Screening crystals of space group P-6m2 for a given mean nearest-neighbour distance

Using VASP with PBEsol, we calculate the mean nearest-neighbour distance of 15 crystals of space group P-6m2 one at a time, until one reaches 2.0049 Å within 0.0300 Å.

The table below lists the mean atomic mass of each candidate, which is already known.

```json
[
  {"candidate": "NbInS2", "mean atomic mass (u)": 68.0},
  {"candidate": "GaIn2FeS6", "mean atomic mass (u)": 54.8},
  {"candidate": "MgGa2C2", "mean atomic mass (u)": 37.6},
  {"candidate": "GaIn2BTe6", "mean atomic mass (u)": 107.6},
  {"candidate": "MoBC", "mean atomic mass (u)": 39.6},
  {"candidate": "TaCrMo2N4", "mean atomic mass (u)": 60.1},
  {"candidate": "TiTaSi2", "mean atomic mass (u)": 71.2},
  {"candidate": "Co3Rh", "mean atomic mass (u)": 69.9},
  {"candidate": "Ba2Sc2As2C", "mean atomic mass (u)": 75.2},
  {"candidate": "LaAlSi", "mean atomic mass (u)": 64.7},
  {"candidate": "ZrW4C5", "mean atomic mass (u)": 88.7},
  {"candidate": "Zr3Hf2Ga", "mean atomic mass (u)": 116.7},
  {"candidate": "Fe2CoPt", "mean atomic mass (u)": 91.4},
  {"candidate": "Al2Co3Ni3", "mean atomic mass (u)": 50.9},
  {"candidate": "SrTi2PbO6", "mean atomic mass (u)": 48.7}
]
```

Among crystals of space group P-6m2, a higher mean atomic mass has mostly gone together with a larger mean nearest-neighbour distance in earlier results. This helps us decide which candidate to try next. The first candidate is GaIn2FeS6, and its mean nearest-neighbour distance comes out as 2.3857 Å. This is too high, so we turn to a crystal with a lower mean atomic mass: MgGa2C2, whose mean atomic mass is 37.6 u. It gives 2.0199 Å. Since this falls within the tolerance, this crystal is the answer, found after two runs.